Finding the biaxial strain in the (001) plane that gives TiTaSi4 (Amm2) a chosen density

The task: find the biaxial strain in the (001) plane at which TiTaSi4 (Amm2) has a density of 6.692 g/cm³, to within 0.008 g/cm³. We compute with LDA in SIESTA. Only -0.75, 0, +0.75 and +1.5 % are available as settings for the runs.

We begin with 0 %. The result is 6.744 g/cm³. The current result is too high. We use the fact that stretching a crystal usually lowers its density and choose +0.75 % as the next setting. This run gives 6.688 g/cm³. We accept this result, since it falls within the tolerance around the target 6.692 g/cm³. The search ends after two runs.